For La (Pm-3m), the volume per atom is sought at which the pressure equals −2.1 GPa within 0.3 GPa. The search uses LDA as implemented in the unnamed plane-wave code. The set of permitted settings is limited to 27.95, 30.491, 34.302 and 35.572 Å³, and any run must use one of these.

The first run, at 30.491 Å³, gives 1.2 GPa.
It is known that a smaller volume means a higher pressure. With the present value too high, the search therefore moves to 34.302 Å³, which returns −2.0 GPa.
The result is within tolerance, which concludes the search.